### Screening films with (10-10) faces for a target surface energy

We search 9 films with (10-10) faces for a surface energy of 2.07 J/m², allowing a deviation of 0.09 J/m². The calculations, one candidate at a time, use PET-OMAD-S in UPET.

The table below lists the mean nearest-neighbour distance of every candidate, taken from earlier calculations.

```
candidate        crystal structure    film  mean nearest-neighbour distance (Å)
AuPd(10-10)                   R-3m   5.7 Å                               2.7219
TaNbN2(10-10)                P-3m1   7.5 Å                               2.1368
LuF3(10-10)                  P-3m1  13.4 Å                               2.1764
Nb2C(10-10)              CdI2 type  10.9 Å                               2.1481
AuPdSn2(10-10)               P-3m1  14.6 Å                               2.7123
Pt2Si(10-10)                 P-62m   5.6 Å                               2.3882
Mg5In(10-10)                 P-62m  19.2 Å                               3.1218
HfTi2N3(10-10)               P-3m1   8.0 Å                               2.0253
AuPd2Te6(10-10)              P-31m  12.3 Å                               2.6470
```

Earlier results for films with (10-10) faces show that those with a larger mean nearest-neighbour distance mostly have a lower surface energy, and we use this to guide the choice of candidates.

1. We begin the search with AuPd(10-10), obtaining a surface energy of 1.51 J/m².
2. That falls short of the target, so we move to Pt2Si(10-10), which has a smaller mean nearest-neighbour distance of 2.3882 Å. The calculation gives 1.83 J/m².
3. From the last two results, a linear estimate gives a mean nearest-neighbour distance of roughly 2.1379 Å. Among the candidates left, TaNbN2(10-10) is nearest with 2.1368 Å. The result is 2.01 J/m².

This crystal is therefore the one we were looking for, and the search ends here.